The question is which of 9 crystals of three elements has an elastic constant C11 of 112.4 GPa, within 8.0 GPa. We calculate the elastic constant C11 one candidate at a time with rigid-ion Morse in LAMMPS 22 Jul 2025.

The volume per atom for each candidate is already known from earlier calculations:

```json
[
  {"candidate": "Mg2Ge3O8 (P6_3mc)", "volume per atom (Å³)": 10.447},
  {"candidate": "CaZnO2 (R-3m)", "volume per atom (Å³)": 11.262},
  {"candidate": "BaSr2O3 (P-3m1)", "volume per atom (Å³)": 18.189},
  {"candidate": "ZnGeO3 (R-3)", "volume per atom (Å³)": 9.727},
  {"candidate": "SrZrO3 (cubic perovskite)", "volume per atom (Å³)": 14.383},
  {"candidate": "BaSnO3 (cubic perovskite)", "volume per atom (Å³)": 14.041},
  {"candidate": "Mg3ZnO4 (Pm-3m)", "volume per atom (Å³)": 9.409},
  {"candidate": "BaSnO3 (R-3)", "volume per atom (Å³)": 16.202},
  {"candidate": "Mg4MnO5 (R-3m)", "volume per atom (Å³)": 9.796}
]
```

The choice is guided by earlier results for crystals of three elements, where a larger volume per atom usually came with a lower elastic constant C11.

First up is Mg4MnO5, with an elastic constant C11 of 286.4 GPa. That is too high, so we move to a crystal with a larger volume per atom: BaSnO3 (R-3), at 16.202 Å³. It gives 179.7 GPa. Since the value is too high, we try BaSr2O3, which has a larger volume per atom of 18.189 Å³. Result: 113.9 GPa. This is the crystal we were looking for, so the search stops after three runs.